The target is a band gap of 3.300 eV for SrCu2O2 (I4_1/amd), with a tolerance of 0.006 eV. The setting varied is the biaxial strain in the (110) plane. Each run uses GLLB-SC in GPAW 26.7.0. A prior relaxation with HSE06 provided the structures for these calculations. Calculations are available only at 0, +0.5, +1 and +1.5 %.

Run 1 is at +0.5 % and gives 3.340 eV. This value is too high. One run does not show which way to go. A second run is therefore made at 0 %. It gives 3.382 eV. The straight line through the last two points gives +0.98 %. The nearest possible setting is +1 %. There the value is 3.296 eV. This value is close enough to the target. The search is complete.